## Searching crystals of four elements for a wanted band gap

Which of 10 crystals of four elements has a band gap of 2.71 eV, within 0.10 eV? We calculate the band gap with optB86b-vdW+U in VASP, one candidate at a time. The atomic positions and cells were first relaxed with PBE.

Known in advance: the mean atomic mass of each candidate. Here it is:

```
candidate,structure,mean atomic mass (u)
CsNiP3O9,R3,30.61
TaNb2VO10,Pm,41.26
Zr2HfTiSe8,Amm2,86.71
Sr2ZrNbO6,P4/mmm,45.54
RbNiP3O9,R3,27.22
KNiP3O9,R3,23.91
Zr2HfTiO8,P-4m2,44.73
Zr2HfTiO8,Amm2,44.73
LiNiP3O9,R3,21.61
HfZn2SnO6,R3,52.40
```

In crystals of four elements, mean atomic mass and band gap mostly move in opposite directions: a higher mean atomic mass goes with a smaller band gap. Earlier results show this, and we use it here.

1. The first candidate is CsNiP3O9. Its band gap comes out at 4.44 eV.
2. Above the target. Next candidate: HfZn2SnO6, with a higher mean atomic mass of 52.40 u. Result: 2.73 eV.

This crystal meets the target of 2.71 eV. The search ends after two runs.